Candidates: 9 crystals of two elements. Target maximum zone-centre phonon frequency without LO shift: 238.84 cm⁻¹, within 10.00 cm⁻¹. Method: LDA in SIESTA, one candidate at a time.

Each candidate's mean atomic mass is listed below. No calculation is needed for it.

| candidate | structure | mean atomic mass (u) |
|---|---|---|
| WTe2 | P6_3/mmc | 146.35 |
| PdF2 | rutile | 48.14 |
| WS2 | P4_2/mnm | 82.65 |
| Sc3Hf | P-6m2 | 78.34 |
| MgI2 | CdI2 type | 92.70 |
| MoC | WC type | 53.98 |
| LiZn | Fd-3m | 36.16 |
| Ag2O | Pn-3m | 77.25 |
| HfSi | rock salt | 103.29 |

The choice is guided by earlier results for crystals of two elements. There, a higher mean atomic mass usually means a lower maximum zone-centre phonon frequency without LO shift.

The search starts with LiZn. The result is 473.30 cm⁻¹. The result is too high. Next is WS2, with a higher mean atomic mass (82.65 u). It gives 506.58 cm⁻¹. WS2 breaks the rule of thumb. Its result lies further from the target. So the mean atomic mass is not all that counts. Since the result is too high, WTe2 is chosen next for its higher mean atomic mass of 146.35 u, and it gives 244.00 cm⁻¹. This crystal meets the target of 238.84 cm⁻¹. The search stops.